### A worked search: elastic constant C44 across crystals that contain beryllium

This example shows how to search 8 crystals that contain beryllium for an elastic constant C44 of 17.82 GPa, to within 0.70 GPa, by calculating the elastic constant C44 of one candidate at a time with PET-MAD-S 1.6+D3(BJ) in UPET. From earlier calculations we already know the formation energy of each candidate:

| candidate | structure | formation energy (eV/atom) |
|---|---|---|
| Zn3Be2SeS4 | R3m | -1.0484 |
| Be3CdSeS3 | P3m1 | -1.0105 |
| MgBeHgS3 | P3m1 | -0.9739 |
| Zn2BeHg2Te5 | R3m | -0.3445 |
| BeCdSeS | P3m1 | -0.7665 |
| BeCdSeS | R3m | -0.8701 |
| Zn3BeS4 | P3m1 | -1.0814 |
| Be2GaCuS4 | I-42m | -1.0211 |

In earlier results for crystals that contain beryllium, the formation energy and the elastic constant C44 mostly move in opposite directions, with a higher formation energy going with a lower elastic constant C44. This tells us which candidate to pick.

We begin with Zn3Be2SeS4, which gives an elastic constant C44 of 36.21 GPa. Since the value is too high, we look for a higher formation energy. BeCdSeS (P3m1) has -0.7665 eV/atom, and its result is 22.32 GPa. Too high. Following the rule of thumb, we move to a higher formation energy and try Zn2BeHg2Te5 (-0.3445 eV/atom), which gives 17.64 GPa. That falls within the tolerance, so the search among the crystals is complete.